To find the biaxial strain in the (010) plane at which the volume per atom of TaNbP2 (Imm2) comes to 15.158 Å³, give or take 0.020 Å³, I did a series of LDA runs in VASP 6.6.1. The only settings available for runs are -1, -0.5, 0, +0.5 and +1 %.

I started at 0 %, which gives 15.320 Å³. The result so far is too high. Since stretching a crystal usually gives it more volume, I moved to -0.5 %, which gives 15.230 Å³.

By a straight line through the two latest results the target lies at about -0.90 %. At -1 %, the closest available, I get 15.144 Å³. This meets the target of 15.158 Å³ within the tolerance, and I stopped after three runs.